For RbLiTa2O6 (R32), we look for the pressure at which the band gap comes to 4.79 eV within 0.01 eV. All runs use GLLB-SC and are done in GPAW 26.7.0. The geometries used here come from an earlier relaxation with PBEsol. Runs can be done at 0, 5, 10 and 20 GPa, but not at any setting in between or beyond.

A first calculation at 0 GPa yields 4.66 eV.

The first run used the setting at one end of the range, and its value came out too low. That leaves only settings on one side, so the next run uses 5 GPa. It gives 4.79 eV. This lies within the tolerance, and we stop here after two runs.